I want to know at which strain along [001] under uniaxial stress the transverse strain of Al2Au (antifluorite) comes to -0.27 %, within 0.06 %. To find out, I run PBE calculations in SIESTA 5.4.2. The settings at which I am able to carry out runs are -1.5, -0.75, +0.75 and +1.5 %.

My first run is at +1.5 %. The result is -0.59 %. My result is too low at this point. Since a crystal that is stretched in one direction usually shrinks across it, the next setting should be +0.75 %. It gives -0.29 %. This result lies within the tolerance of the target value, so no further run is needed.